I looked for the biaxial strain in its plane that gives WMoSe4 (single layer) an electron affinity of 3.75 eV, allowing 0.02 eV either way. The calculations use HSE06@PBE in GPAW 26.7.0. Before these calculations I relaxed the structures with r2SCAN. The available runs cover 0, +1, +2 and +3 % and nothing in between.

At 0 % the result is 3.42 eV.

My first run used a setting at one end of the available range, and the value came out too low. That left only the settings on one side. I ran +2 % next, and it gave 3.74 eV. This lies close enough to the target of 3.75 eV, and I stopped after two runs.